## Which biaxial strain in the (10-10) plane gives Al3Sb2As (P3m1) the wanted minimum direct gap

Here is how I found the biaxial strain in the (10-10) plane at which Al3Sb2As (P3m1) has a minimum direct gap of 0.229 eV, to within 0.008 eV. All runs were done with PBEsol in VASP 6.6.1. The settings open to us are -3, -2, -1 and 0 %, and no other values can be run.

The first run, at 0 %, gave 0.386 eV. Since the starting run sat at the extreme end of the range and its result was already too high, the search could only move the other way. I tried -2 % next and got 0.298 eV.

From a linear estimate based on the last two runs, the target should lie near -3.6 %, so I went to the nearest available setting, -3 %, and got 0.227 eV. Since this lies within the tolerance, the search was complete after three runs.